Which of 9 crystals that contain germanium has a volume per atom of 30.0 Å³, within 0.6 Å³? We answer this by calculating one candidate at a time with PW91 in GPAW. We already know the mean atomic mass of all candidates, as listed here.

```
candidate    structure  mean atomic mass (u)
GeSn       zinc blende                    96
Ge3Sn             P3m1                    84
TiGe          P6_3/mmc                    60
HfGeO4            Cmmm                    53
AlNi2Ge        Heusler                    54
NbSiGeC            R3m                    51
SiGeO4             I-4                    27
Si2Ge             Imm2                    43
Ge3C              P3m1                    57
```

For crystals that contain germanium, earlier results indicate that the volume per atom is mostly larger when the mean atomic mass is higher. The next candidate is chosen with this in mind.

The first calculation, for NbSiGeC, gives 17.1 Å³.

The result is below the target. We therefore choose a candidate with a higher mean atomic mass, namely GeSn (96 u), and obtain 29.8 Å³.

The search is complete: this is the crystal we were after, found after two runs.